Locating a wanted mean nearest-neighbour distance among crystals that contain carbon

This section searches 11 crystals that contain carbon for one whose mean nearest-neighbour distance is 2.1779 Å, within 0.0070 Å. Each candidate is calculated in turn with MS2 in VASP.

For every candidate, the mean atomic mass is known in advance. The values are as follows.

| candidate | structure | mean atomic mass (u) |
|---|---|---|
| YRh3C | Pm-3m | 82 |
| Ta3WC4 | Pm-3m | 97 |
| Si2GeC | P-4m2 | 35 |
| Ti4C3N | Pm-3m | 30 |
| VC | rock salt | 31 |
| TiWCN | R3m | 64 |
| V2AlC | P6_3/mmc | 35 |
| Hf2TiC3 | P-3m1 | 73 |
| HfMoCN | P4/mmm | 75 |
| Ge4SnPb4C | R3m | 125 |
| Ta3VC4 | Pm-3m | 80 |

Earlier results for crystals that contain carbon show that those with a higher mean atomic mass mostly have a larger mean nearest-neighbour distance. This guides the choice of the next candidate.

Starting with Ta3VC4, the calculation gives 2.1957 Å. With the value too high, a candidate with a lower mean atomic mass follows. HfMoCN, whose mean atomic mass is 75 u, gives 2.1816 Å. This is the crystal sought, since its result meets the target of 2.1779 Å.